Which of 13 crystals that contain magnesium has a band gap of 5.359 eV, within 0.100 eV? The band gap is calculated for one candidate at a time with PBE+D3(BJ) in GPAW. Lattice and atomic positions were taken from an earlier relaxation carried out with PBEsol.

As a guide, the mean atomic mass of each candidate, already known, is listed in the following table.

\begin{tabular}{lr}
\hline
candidate & mean atomic mass (u) \\
\hline
MgGeO3 (R-3c) & 29 \\
MgPbO2 (P4/nmm) & 66 \\
Mg2ZnO3 (Pmmm) & 27 \\
MgZnHgTe3 (P3m1) & 112 \\
MgHgS2 (P4/mmm) & 72 \\
MgZnO2 (P-4m2) & 30 \\
MgCd2Cu3P4 (P-42m) & 56 \\
MgZn2CdSe4 (Amm2) & 73 \\
MgZnSn2O6 (R3) & 42 \\
MgGeAs2 (Pna2\_1) & 62 \\
MgAl2O4 (spinel) & 20 \\
Mg2SnH2O5 (Imm2) & 25 \\
Mg2Zn3CdTe6 (P3m1) & 94 \\
\hline
\end{tabular}

For crystals that contain magnesium, earlier results suggest that the mean atomic mass and the band gap mostly move in opposite directions. Candidates with a higher mean atomic mass are therefore expected to have a smaller band gap.

The first candidate is MgZnHgTe3, with a band gap of 0.567 eV. The result lies below the target, which points to a lower mean atomic mass. The next candidate is MgAl2O4, with 20 u, and it gives 5.349 eV. This crystal is the one that was looked for, so the search ends here.